## Choosing the share of Mo replaced by W that gives Mo (bcc) a target Young's modulus

For Mo (bcc), we look for the share of Mo replaced by W at which the Young's modulus comes to 372.6 GPa, allowing a deviation of 4.0 GPa. Each run uses SG4 in VASP 6.6.1. Calculations are available only at the following settings: 0, 25, 50, 75 and 100 %.

The first run, at 75 %, gives 392.5 GPa. This is too high. With one point we cannot tell which way to go, so a second run is made at 25 %. It gives 349.6 GPa. From a linear estimate based on the last two results, the target lies near 52 %. At 50 %, the closest setting, the result is 375.1 GPa. The search ends at 50 % with 375.1 GPa, after three runs.